Among 15 films that contain indium, we seek one with a band gap of 0.551 eV, allowing a deviation of 0.040 eV. Each candidate is calculated separately with PBE, using Quantum ESPRESSO 7.5.

The table below shows the mean nearest-neighbour distance of every candidate, as known from earlier calculations.

\begin{tabular}{lrrr}
\hline
candidate & crystal structure & film & mean nearest-neighbour distance (Å) \\
\hline
In3NiAg(11-20) & P3m1 & 9.3 Å & 2.702 \\
InAs(110) & zinc blende & 13.1 Å & 2.662 \\
Ga3In3Bi4Sb2(001) & – & 15 Å, Sb at the surface & 3.002 \\
Ga4InAs5(11-20) & R3m & 6.2 Å & 2.497 \\
InSn(10-11) & – & 12 Å, Sn at the surface & 3.162 \\
In2B(001) & Pnnm & 9.5 Å & 2.323 \\
GaIn2SbP2(11-20) & P3m1 & 6.4 Å & 2.538 \\
Ga3In2P5(010) & Cm & 6.0 Å & 2.405 \\
Y2Sc2InN5(110) & I4/mmm & 4.8 Å & 2.207 \\
InAlN2(11-20) & P3m1 & 10.0 Å & 1.933 \\
ZrMnInAu(110) & P4mm & 9.8 Å & 2.765 \\
Sc4AlInN6(010) & Cmmm & 13.4 Å & 2.146 \\
InSb(10-11) & – & 12 Å, Sb at the surface & 3.242 \\
Sc2InN3(001) & Immm & 4.8 Å & 2.250 \\
In4AsP2N(11-20) & R3m & 8.2 Å & 2.412 \\
\hline
\end{tabular}

Since earlier results for films that contain indium show that those with a larger mean nearest-neighbour distance mostly have a smaller band gap, the mean nearest-neighbour distance served as a guide in choosing the next candidate.

The search begins with InSn(10-11), and the calculation gives 0.000 eV.

That result is too low, so the next candidate is a crystal with a smaller mean nearest-neighbour distance: InAs(110), whose mean nearest-neighbour distance is 2.662 Å. It gives 0.482 eV.

The last two results, joined by a straight line, point to a mean nearest-neighbour distance of about 2.590 Å. Since GaIn2SbP2(11-20) comes nearest among those left, with 2.538 Å, it is calculated next and gives 0.543 eV.

This crystal is the one that was looked for, and the search stopped here.